Task: determine the biaxial strain in the (001) plane for which the volume per atom of GeO2 (Cc) equals 15.90 Å³ to within 0.04 Å³, using PET-OMAD-S calculations in UPET. The available settings are -1.5, -0.75, 0, +0.75 and +1.5 %. Runs cannot be performed anywhere else.

We start at 0 % and obtain 16.31 Å³. The current result is too high. Given that stretching a crystal usually gives it more volume, -1.5 % is the sensible next choice, and it yields 15.91 Å³. This is within the tolerance of the target, so the search ends here.